# Search over biaxial strain in the (0001) plane for the target minimum direct gap of Mo2TeSeS2 (P3m1)

At which biaxial strain in the (0001) plane does the minimum direct gap of Mo2TeSeS2 (P3m1) reach 1.02 eV, within 0.01 eV? We answer this with rVV10 calculations in the unnamed code. For this question, the workflow performs runs at -0.5, 0, +0.5 and +1 % and at no intermediate setting.

At -0.5 %, the first calculation yields 1.13 eV.

Because the first run already sits at an extreme setting and its value is too high, the search can only move in one direction. The next run takes +0.5 % and yields 1.02 eV. The target of 1.02 eV is met within the tolerance, so no further run is needed.